Searching among crystals of space group Imm2 for a crystal with a chosen bulk modulus

Target for this search: a bulk modulus of 212 GPa, within 10 GPa, among 15 crystals of space group Imm2. Candidates are calculated in turn with MACE-MPA-0 in MACE.

Listed here is formation energy for the candidates, as found in earlier calculations.

| candidate | formation energy (eV/atom) |
|---|---|
| TaNb3P4 | -0.9651 |
| ZrSi4Ge4C | 0.1006 |
| Ti3Al3Co2IrRu3 | -0.7848 |
| Ti3MoN2 | -1.1238 |
| CoNi2Cu4 | 0.0752 |
| TiV2W3N6 | -0.7244 |
| HfTiCrN3 | -1.3152 |
| TaVN2 | -0.9695 |
| TaNbSb2 | -0.0069 |
| AlGa2SbAs2 | -0.2929 |
| Al3BiAsP | -0.2788 |
| Hf2Ti2NbN5 | -1.6250 |
| Cd3TeSeS | -0.5711 |
| AlGaInP3 | -0.4158 |
| HfTi3NbN5 | -1.6222 |

Guiding the choice is a rule from earlier results for crystals of space group Imm2: as formation energy rises, bulk modulus mostly falls. The search begins with HfTi3NbN5, which gives 256 GPa. Since the result is too high, HfTiCrN3 is chosen next for its higher formation energy of -1.3152 eV/atom, and it gives 218 GPa. With this result the crystal that was looked for has been found.